Target transverse speed of sound within crystals that contain molybdenum

Which of 11 crystals that contain molybdenum has a transverse speed of sound of 3.24 km/s, within 0.04 km/s? The transverse speed of sound is calculated with SevenNet-l3i5 in SevenNet 0.13.0, one candidate at a time. The mean atomic mass of each candidate is already known:

```
candidate   structure  mean atomic mass (u)
CrMo3N4         P-3m1                  49.5
TiAl2Mo3C2       P3m1                  51.7
CrMoN2          P-3m1                  44.0
Ta2Mo2CN        I-4m2                  96.6
W3MoSi7Ge          Cm                  76.4
Mo6C5            C2/m                  57.8
HfMo2C3         P-3m1                  67.7
Ta3Mo3C2N          P3                  96.5
TiMoN            Imma                  52.6
TaWMoAsP2          Cm                  99.6
Hf3Mo3Sn2         R32                 132.6
```

Earlier results for crystals that contain molybdenum show that those with a higher mean atomic mass mostly have a lower transverse speed of sound. This guides the choice here. The search starts with CrMoN2, which gives 3.90 km/s. Above the target. A higher mean atomic mass is tried with W3MoSi7Ge (76.4 u), which gives 3.23 km/s. This crystal is the one looked for, found after two runs.